The question is at which biaxial strain in the (001) plane the volume per atom of Si2GeO6 (C222) reaches 15.056 Å³, within 0.010 Å³. It is answered by calculations with rigid-ion Morse in LAMMPS 22 Jul 2025. At settings other than 0, +0.75, +1.5 and +2.25 %, no runs could be done.

A first run is made at +0.75 %. It gives 14.972 Å³. It is known that stretching a crystal usually gives it more volume. With the current value too low, the search therefore moves to +1.5 %, where the result is 15.049 Å³. The result 15.049 Å³ at +1.5 % lies within the tolerance. The search ends after two runs.